**Search for a target Young's modulus among crystals that contain titanium**

We search 11 crystals that contain titanium for a Young's modulus of 180 GPa, allowing a tolerance of 10 GPa. Each candidate is treated individually with UPET 0.3.1 at the PET-OMat-S level.

The following table gives the mean nearest-neighbour distance of the candidates, taken from previous calculations.

| candidate | structure | mean nearest-neighbour distance (Å) |
|---|---|---|
| Ti7C3N4 | I4mm | 2.12 |
| Ti4ZnPbC2 | P-6m2 | 2.34 |
| Ti3V3Tl2C2 | P-4m2 | 2.25 |
| Ti7C2N5 | C2/m | 2.12 |
| TiTaSi2Ge2 | C2 | 2.60 |
| Ti2VNiSi4 | Pm | 2.41 |
| TiNi6SiGe5 | P-6m2 | 2.43 |
| TiNb3N4 | R-3m | 2.19 |
| Ti2TaAlC2 | P6_3/mmc | 2.26 |
| TiSn3Te4S4 | R3m | 2.64 |
| Ti3Ta3C4N2 | P4mm | 2.17 |

As earlier results for crystals that contain titanium show, candidates whose mean nearest-neighbour distance is larger usually have a Young's modulus that is lower. The search is steered by this trend. The initial candidate, Ti7C2N5, returns a Young's modulus of 433 GPa. The result being too high, the search proceeds to TiNi6SiGe5, whose mean nearest-neighbour distance of 2.43 Å is larger. It returns 165 GPa. The linear estimate based on the preceding two results gives a mean nearest-neighbour distance of roughly 2.41 Å. We therefore calculate Ti2VNiSi4 (2.41 Å), the closest remaining candidate, and obtain 151 GPa. For Ti2VNiSi4, the value departed from the target against expectation, so the mean nearest-neighbour distance alone does not determine the outcome. The search proceeds nonetheless. With the result too low, Ti4ZnPbC2 is selected for its smaller mean nearest-neighbour distance (2.34 Å). Its calculated value is 177 GPa. Its result meets the target of 180 GPa, so this is the crystal that was looked for.